# Setting the pressure for a target volume per atom in NaCNO (R3m)

Which pressure brings the volume per atom of NaCNO (R3m) to 13.8 Å³, give or take 0.2 Å³? Runs with PBEsol in VASP settle it. The available runs cover 0, 2.5, 5, 7.5 and 10 GPa and nothing in between.

The first run, at 2.5 GPa, gives 13.0 Å³. The value so far is too low. Since pressure lowers the volume per atom, the next setting to try is 0 GPa, which gives 14.2 Å³. No setting reaches the target of 13.8 Å³. It lies between the results for the neighbouring settings 0 GPa and 2.5 GPa, but neither is within the tolerance. The closer of the two is 0 GPa, with 14.2 Å³, and a straight line between the two results meets the target at about 0.8 GPa.